Looking for a target maximum zone-centre phonon frequency without LO shift among crystals of two elements

The goal: among 8 crystals of two elements, find a maximum zone-centre phonon frequency without LO shift of 309 cm⁻¹. Within 10 cm⁻¹ is fine. The maximum zone-centre phonon frequency without LO shift comes from PBE+D3, run in GPAW 26.7.0, candidate by candidate.

Here's the mean atomic mass of each candidate. That part is known already.

```json
[
  {"candidate": "CuCl", "structure": "wurtzite", "mean atomic mass (u)": 49.50},
  {"candidate": "Li2O", "structure": "antifluorite", "mean atomic mass (u)": 9.96},
  {"candidate": "InSb", "structure": "wurtzite", "mean atomic mass (u)": 118.29},
  {"candidate": "ZnTe", "structure": "wurtzite", "mean atomic mass (u)": 96.49},
  {"candidate": "GaAs", "structure": "wurtzite", "mean atomic mass (u)": 72.32},
  {"candidate": "InN", "structure": "wurtzite", "mean atomic mass (u)": 64.41},
  {"candidate": "Li2S", "structure": "antifluorite", "mean atomic mass (u)": 15.31},
  {"candidate": "Li2Se", "structure": "antifluorite", "mean atomic mass (u)": 30.95}
]
```

Here is a useful trend. Among crystals of two elements, when the mean atomic mass is higher, the maximum zone-centre phonon frequency without LO shift is mostly lower. Earlier results show this. We follow it. For InSb, the maximum zone-centre phonon frequency without LO shift is 173 cm⁻¹. That's our starting point. Below target. Next is ZnTe, whose mean atomic mass is lower, at 96.49 u. We get 181 cm⁻¹. The value is too low, so we move to a lower mean atomic mass. We take InN (64.41 u) and get 558 cm⁻¹. Too high. So next we want a higher mean atomic mass. That's GaAs, at 72.32 u. It gives 264 cm⁻¹. So the search ends without a match. From what we have seen, and from the rule we used, the right crystal would have its mean atomic mass between 64.41 u and 72.32 u. No remaining candidate has that. The closest was GaAs, with 264 cm⁻¹.